Dependence of the Fermi velocity of RuMo (WC type) on strain along [11-20] under uniaxial stress

At which strain along [11-20] under uniaxial stress does RuMo (WC type) attain a Fermi velocity of 4.960 ×10⁵ m/s, to within 0.020 ×10⁵ m/s? This was determined from PBEsol calculations performed with VASP. Calculations are available only at the following settings: -2, -1, 0, +1 and +2 %.

The search started at 0 % with a result of 5.085 ×10⁵ m/s. This is too high, and since the direction of change is not yet known, a second run was made at +2 %. It gives 4.909 ×10⁵ m/s.

A straight line through the last two runs reaches the target at about +1.4 %. The nearest available setting, +1 %, gives 4.995 ×10⁵ m/s. Neither +1 % nor +2 %, although adjacent and bracketing the target of 4.960 ×10⁵ m/s, yields a result within the tolerance. The closest is obtained with +1 %, at 4.995 ×10⁵ m/s. A linear estimate between the two results gives about +1.4 % for the point at which the target would be met.